To find where the density of HgCdTe2 (R3m) comes to 6.881 g/cm³, within 0.007 g/cm³, we vary the strain along [0001] under uniaxial stress and calculate each setting with Stillinger-Weber in LAMMPS 22 Jul 2025. Each candidate setting must come from this list: 0, +1.5, +3 and +4.5 %.

A first calculation at +1.5 % yields 6.927 g/cm³. The value so far is too high. Since stretching a crystal usually lowers its density, the next run moves to +4.5 %, which gives 6.840 g/cm³. Fitting a straight line to the last two runs, we expect the target at about +3.1 %. The run at +3 %, the nearest setting, returns 6.883 g/cm³. The value falls inside the tolerance around the target, which ends the search after three runs.